Which pressure gives CoNiSiGe (Pmmm) a density of 8.34 g/cm³, within 0.02 g/cm³? To find out, we calculate the density with PBEsol in GPAW at several settings. Only the settings 0, 3, 6, 9 and 12 GPa are open to calculation, and no values in between can be tried.

The first run, at 3 GPa, gives 8.02 g/cm³. So far the value is too low. Physics gives a clear hint here: pressure raises the density. Following that hint, we move to 6 GPa and obtain 8.13 g/cm³. By a straight-line estimate from the two latest runs, we need about 11.7 GPa. The closest setting is 12 GPa, which gives 8.34 g/cm³. The search is finished, since this value is close enough to 8.34 g/cm³. It took three runs.